Screening films with (010) faces for a target minimum direct gap

The question is which of 12 films with (010) faces reaches a minimum direct gap of 0.87 eV, within 0.10 eV. We answer it by calculating one candidate after the other with PBEsol in VASP. The mean nearest-neighbour distance of each candidate is known from earlier calculations and is listed below.

```
candidate	crystal structure	film	mean nearest-neighbour distance (Å)
GaIn2SbAs2(010)	Imm2	12.9 Å	2.552
GaIn3As2P2(010)	Cm	10.4 Å	2.467
Ca2ZrSnS6(010)	P2_1/c	10.5 Å	2.514
SiGeO4(010)	Pc	14.2 Å	1.646
AlIn2P3(010)	Cc	10.5 Å	2.406
Na2CdSnSe4(010)	C2/m	8.0 Å	2.660
Mg2SeS(010)	Pmmn	5.3 Å	2.570
Ga4Sb3As(010)	Cm	10.6 Å	2.540
AlGaInN3(010)	Cm	14.7 Å	1.922
Al3As2P(010)	Cc	11.9 Å	2.384
Sc2TiSiO7(010)	Cm	4.3 Å	1.774
TaAlO4(010)	Pbcn	16.9 Å	1.856
```

Among films with (010) faces, a larger mean nearest-neighbour distance has mostly gone together with a smaller minimum direct gap in earlier results, and this guides our choice.

The first candidate is Ga4Sb3As(010), and its minimum direct gap comes out as 0.49 eV. The result is below the target. We therefore try AlIn2P3(010), with a smaller mean nearest-neighbour distance of 2.406 Å, and obtain 1.48 eV. By a straight-line estimate, we want a mean nearest-neighbour distance of about 2.489 Å. The remaining candidate closest to this is GaIn3As2P2(010), at 2.467 Å, and it gives 0.98 eV. Joining the last two results by a straight line, we expect the target at a mean nearest-neighbour distance near 2.480 Å. The closest remaining candidate is Ca2ZrSnS6(010) (2.514 Å), which gives 0.92 eV. This crystal meets the requirement, which completes the search.